### Which of the crystals that contain indium reaches the wanted band gap

Out of 8 crystals that contain indium, one with a band gap of 0.792 eV is sought, within 0.040 eV. Each candidate is calculated in turn with LDA in SIESTA 5.4.2. The crystal structures were relaxed beforehand with PBE. The mean atomic mass of every candidate is known beforehand:

```
candidate	mean atomic mass (u)
ScGaIn2O6 (R3)	44.0
GaIn2Sb3 (I-4m2)	110.8
NaInGeS4 (P6_3)	48.4
ScAlInN3 (I4mm)	38.1
ScGa2InO6 (Cm)	39.5
Al2GaInP4 (Pm)	45.3
Al2InN3 (P3m1)	35.1
AlGaIn2P4 (R3m)	56.3
```

Earlier results for crystals that contain indium show that those with a higher mean atomic mass mostly have a smaller band gap. This guides the choice of the next candidate.

First comes ScGa2InO6, with a band gap of 1.755 eV. Since the value is too high, AlGaIn2P4 is chosen next for its higher mean atomic mass, 56.3 u. It gives 0.694 eV. The last two results, on a straight line, point to a mean atomic mass of about 54.7 u. Among those left, NaInGeS4 is closest with 48.4 u. Its result is 0.783 eV. That matches the target of 0.792 eV, so this is the crystal sought. The search stops here.